Finding the pressure that gives CuAsBr4 (C2/m) a chosen volume per atom

We vary the pressure for CuAsBr4 (C2/m). The goal is a volume per atom of 25.03 Å³, within 0.08 Å³. The calculations use PBE+D3 in CP2K. Only a fixed set of settings is available. These are 0, 0.5, 1 and 1.5 GPa.

We start at 1 GPa. The result is 25.40 Å³.
Our value is too high. It is known that pressure lowers the volume per atom. This points to 1.5 GPa as the next setting. With 1.5 GPa, the value is 24.98 Å³.
The value lies within the tolerance. We stop after two runs.
The runs can be interpolated. Exactly 25.03 Å³ then corresponds to about 1.440 GPa.